**Locating the share of P replaced by Sb at which Al3In3As2P4 (Cm) reached the desired band gap**

For Al3In3As2P4 (Cm), the aim was to find the share of P replaced by Sb at which the band gap came to 0.671 eV, to within 0.060 eV. This was done by calculations with PBEsol, using VASP 6.6.1. No settings other than 0, 25, 50 and 75 % could be used for the runs.

The value obtained in the first run, at 50 %, was 0.517 eV. As the result lay below the target and the direction was not yet known, a second run was made at 0 %. This gave 1.336 eV. With the target between the values at 0 % and 50 %, the search continued at 25 %, in between, where it gave 0.655 eV. This result met the target of 0.671 eV within the tolerance, which ended the search after three runs. By interpolation between the runs, exactly 0.671 eV corresponded to about 24.4 %.